### A target Fermi velocity for Sc (R-3m): search over the biaxial strain in the (0001) plane

The biaxial strain in the (0001) plane is sought at which the Fermi velocity of Sc (R-3m) reaches 2.090 ×10⁵ m/s, within 0.007 ×10⁵ m/s. This is answered by calculations with PBEsol in SIESTA. No settings other than -1, 0, +1 and +2 % can be used for the runs.

The starting point is 0 %. There, 2.068 ×10⁵ m/s is found. Too low a value is obtained. One run does not show the direction. A second run is therefore made at +1 %, with 2.102 ×10⁵ m/s. Between 0 % and +1 %, no further settings are available. The target of 2.090 ×10⁵ m/s falls between their results, but neither is within the tolerance. The closer value, 2.102 ×10⁵ m/s, is given by +1 %. By a straight line between the two results, the target would be reached at about +0.6 %.